### Search over biaxial strain in the (001) plane for a target band gap in SiGe2CN4O2 (P1)

Our aim was to locate the biaxial strain in the (001) plane at which SiGe2CN4O2 (P1) has a band gap of 3.891 eV, allowing a deviation of 0.010 eV, and we did this through a series of PBE calculations in CP2K. Structural relaxation had already been carried out with PBEsol before these values were calculated. The calculations could only be carried out at -3, -2, -1 and 0 %, so the answer has to be read from these settings.

At 0 %, the first calculation returned 3.692 eV. After the first run, made at an extreme of the range, came out too low, the direction of the search was fixed, and the following run at −2 % produced 3.848 eV. Drawing a straight line through the two most recent results puts the target near −2.6 %. We therefore chose −3 %, which is as close as the settings allow, and found 3.886 eV. The result matches the target of 3.891 eV within the tolerance, and with three runs made the search was finished.